Our task is to find, among 10 crystals that contain oxygen, a crystal whose shear modulus equals 80.38 GPa within 2.00 GPa. Calculations with MACE-MPA-0 in MACE 0.3.16 are carried out for one candidate at a time.

The formation energy of each candidate is known from earlier calculations and is listed in the following table.

```
candidate   structure  formation energy (eV/atom)
InCuSnO4         Imma                       −1.31
LiScO2          P-6m2                       −3.02
NaLaNb2O6      P4/mmm                       −2.78
La2ScGaO6      P4/mmm                       −3.13
LiTaNbAgO6         R3                       −2.39
Ag3PO3            R3c                       −0.92
NaRu2BiO6      P4/mmm                       −1.16
NbAlO4           P2_1                       −2.81
ScTi3O4          Cmmm                       −2.63
Na5Au3O4       I4/mmm                       −0.97
```

Earlier results for crystals that contain oxygen show that those with a higher formation energy mostly have a lower shear modulus. This guides the choice of the next candidate.

We begin with Ag3PO3, for which the calculation gives 14.81 GPa.

Since the value is too low, the next candidate should have a lower formation energy. We choose La2ScGaO6 (−3.13 eV/atom), which gives 90.68 GPa.

The last two results suggest, on a straight line, a formation energy of about −2.83 eV/atom. We therefore calculate NbAlO4, whose formation energy of −2.81 eV/atom is the closest remaining, and obtain 81.01 GPa.

The result matches the target of 80.38 GPa within the tolerance, so this is the crystal we were looking for.